We look for a crystal among 12 films that contain aluminium with an ionisation energy of 4.875 eV, to within 0.100 eV. Each candidate is calculated separately, using WC in GPAW. The geometries used here come from an earlier relaxation with PBEsol. We start from the band gap of the candidates, taken from earlier calculations and collected in the table below.

```json
[
  {"candidate": "AlSb(11-20)", "crystal structure": "wurtzite", "film": "10.9 Å", "band gap (eV)": 1.124},
  {"candidate": "AlGaO3(11-20)", "crystal structure": "R3c", "film": "4.9 Å", "band gap (eV)": 2.066},
  {"candidate": "AlIn2Sb3(100)", "crystal structure": "I-4m2", "film": "9.1 Å", "band gap (eV)": 0.735},
  {"candidate": "Al2Ga3AsP4(010)", "crystal structure": "Cm", "film": "7.8 Å", "band gap (eV)": 1.157},
  {"candidate": "Sc2AlN3(001)", "crystal structure": "Immm", "film": "18.3 Å", "band gap (eV)": 0.597},
  {"candidate": "Y2ScAlO6(11-20)", "crystal structure": "–", "film": "8 Å, O at the surface", "band gap (eV)": 3.732},
  {"candidate": "Al2GaIn2P5(010)", "crystal structure": "Cm", "film": "4.0 Å", "band gap (eV)": 1.986},
  {"candidate": "Al2SbP(11-20)", "crystal structure": "R3m", "film": "4.1 Å", "band gap (eV)": 1.853},
  {"candidate": "SrAl2Si2(11-20)", "crystal structure": "P-3m1", "film": "8.4 Å", "band gap (eV)": 0.403},
  {"candidate": "AlGaInP3(010)", "crystal structure": "Cm", "film": "7.9 Å", "band gap (eV)": 1.330},
  {"candidate": "AlAs(10-10)", "crystal structure": "wurtzite", "film": "13.9 Å", "band gap (eV)": 1.405},
  {"candidate": "Y6Sc3Al3Se4O14(11-20)", "crystal structure": "–", "film": "8 Å, Se at the surface", "band gap (eV)": 2.503}
]
```

To choose the next candidate, the workflow relies on earlier results for films that contain aluminium: in these, a larger band gap mostly comes with a higher ionisation energy.

The search begins with Al2SbP(11-20), whose ionisation energy is 5.424 eV.

Since the value is too high, we pick AlAs(10-10), whose band gap is smaller at 1.405 eV. The calculation gives 5.351 eV.

Too high, so we choose a smaller band gap. The next candidate is AlSb(11-20) (1.124 eV), which gives 4.886 eV.

That settles it after three runs: this crystal is the one we were looking for.